Among 9 crystals of space group I-42d that contain phosphorus, we want one whose lattice parameter a is 6.80 Å, within 0.05 Å. The lattice parameter a is calculated for each candidate in turn, with HSE06 in the unnamed code.

Here is the known mean atomic mass for every candidate.

```
candidate	mean atomic mass (u)
CdGeP2	61.7
ZnGeP2	50.0
GePbP2	85.4
CdSiP2	50.6
SiPbP2	74.3
SiSnP2	52.2
MgGeP2	39.7
AgPN2	41.7
GeSnP2	63.3
```

Within crystals of space group I-42d that contain phosphorus, the lattice parameter a is mostly larger when the mean atomic mass is higher, based on earlier results. We lean on that here. First up is CdSiP2, with a lattice parameter a of 5.69 Å. Too low. Next is SiPbP2, whose mean atomic mass is higher at 74.3 u, and it gives 6.70 Å. That is too low, so we move to a crystal with a higher mean atomic mass: GePbP2, at 85.4 u. It gives 6.78 Å. So this is the one, and the search ends here.